Our question: which of 9 crystals that contain zinc has an elastic constant C11 of 75 GPa, within 3 GPa? We calculate the elastic constant C11 for one candidate at a time, with SevenNet-l3i5 in SevenNet. Each candidate's formation energy is known from earlier calculations. The table lists them.

```
candidate       structure  formation energy (eV/atom)
Zn4SeS3              P3m1                     -0.7757
TiZn3          Cu3Au type                     -0.2249
Zn6Se5S                R3                     -0.7217
Sc3ZnO              Pm-3m                     -1.4816
MgZn3Se4             P3m1                     -0.8379
MgZnCdTe3            P3m1                     -0.6005
ZnCuAs       half-Heusler                      0.0028
MgZnGa4O8           F-43m                     -1.9541
Zn3Cd2Te2S3           R3m                     -0.5511
```

Here a rule from crystals that contain zinc helps. As the formation energy goes up, the elastic constant C11 mostly goes down in these crystals. We choose accordingly.

Our first calculation is for MgZnGa4O8. It gives 222 GPa. Too high, so the next pick has a higher formation energy. That is TiZn3, at -0.2249 eV/atom, and it comes out at 132 GPa. Above the target, so the next candidate should have a higher formation energy. ZnCuAs, at 0.0028 eV/atom, gives 74 GPa. We have found the crystal we were looking for. The search is over.